### Solution: a crystal among crystals that contain zinc with a set minimum optical phonon frequency

Problem: find a crystal among 8 crystals that contain zinc with a minimum optical phonon frequency of 65.14 cm⁻¹, within 1.00 cm⁻¹. Method: calculate the minimum optical phonon frequency with SG4 in VASP 6.6.1, candidate by candidate. Earlier calculations give the volume per atom of each candidate, as listed in the table below.

<table>
<tr><th>candidate</th><th>volume per atom (Å³)</th></tr>
<tr><td>Mg5ZnTe6 (P-31m)</td><td>25.1</td></tr>
<tr><td>ZnHg3Te4 (P-43m)</td><td>32.8</td></tr>
<tr><td>ZnS (wurtzite)</td><td>19.2</td></tr>
<tr><td>TiZnO3 (R-3)</td><td>10.3</td></tr>
<tr><td>Zn2GaAgTe4 (I-42m)</td><td>28.8</td></tr>
<tr><td>Sc2ZnGa (P4/mmm)</td><td>18.1</td></tr>
<tr><td>ZnCu2GeSe4 (I-42m)</td><td>21.4</td></tr>
<tr><td>ZnCdSeS (Pmm2)</td><td>23.5</td></tr>
</table>

The choice is guided by earlier results for crystals that contain zinc, in which a larger volume per atom mostly comes with a lower minimum optical phonon frequency. For the first candidate, Zn2GaAgTe4, the calculation gives 37.78 cm⁻¹. This is too low, so the next candidate should have a smaller volume per atom: ZnCdSeS, with 23.5 Å³. It gives 57.45 cm⁻¹. From a straight line through the two latest results, we expect the target near a volume per atom of 21.4 Å³. The nearest remaining candidate is ZnCu2GeSe4, with 21.4 Å³, which gives 56.15 cm⁻¹. For ZnCu2GeSe4, the value went the wrong way, contrary to the rule of thumb. The volume per atom clearly does not decide everything, and we go on. To bring the value up, we pick a crystal whose volume per atom is smaller: ZnS, at 19.2 Å³. The result is 65.50 cm⁻¹. This crystal meets the target of 65.14 cm⁻¹ within the tolerance, so it is the one we wanted.